Among 12 crystals that contain hafnium, I searched for a density of 7.37 g/cm³ within 0.20 g/cm³, running PBEsol in VASP for one candidate at a time.

Candidates with their known mean atomic mass:

```json
[
  {"candidate": "HfZnCu2O4", "structure": "P-3m1", "mean atomic mass (u)": 54.4},
  {"candidate": "Hf2Ni", "structure": "antifluorite", "mean atomic mass (u)": 138.6},
  {"candidate": "Zr3Hf2SiCN3", "structure": "Imm2", "mean atomic mass (u)": 71.3},
  {"candidate": "HfNbNO3", "structure": "P2_1", "mean atomic mass (u)": 55.6},
  {"candidate": "HfSnO4", "structure": "C2/m", "mean atomic mass (u)": 60.2},
  {"candidate": "ZrHfO4", "structure": "P2_12_12_1", "mean atomic mass (u)": 55.6},
  {"candidate": "Hf4TeSe2S5", "structure": "Cm", "mean atomic mass (u)": 96.7},
  {"candidate": "HfSi2Ge4SnO16", "structure": "Cm", "mean atomic mass (u)": 37.5},
  {"candidate": "Hf2AgSb3", "structure": "P-4m2", "mean atomic mass (u)": 138.4},
  {"candidate": "Hf3TiN4", "structure": "P-6m2", "mean atomic mass (u)": 79.9},
  {"candidate": "HfW3Si4", "structure": "Pmm2", "mean atomic mass (u)": 105.3},
  {"candidate": "HfTiSiGe", "structure": "Pmma", "mean atomic mass (u)": 81.8}
]
```

Among crystals that contain hafnium, a higher mean atomic mass has mostly gone with a higher density in earlier results, so the search uses that. First candidate: Hf2Ni, with a density of 12.04 g/cm³. Above target, so the next candidate has a lower mean atomic mass: HfSnO4 at 60.2 u. It gives 7.23 g/cm³. This crystal meets the target within the tolerance. Total: two runs.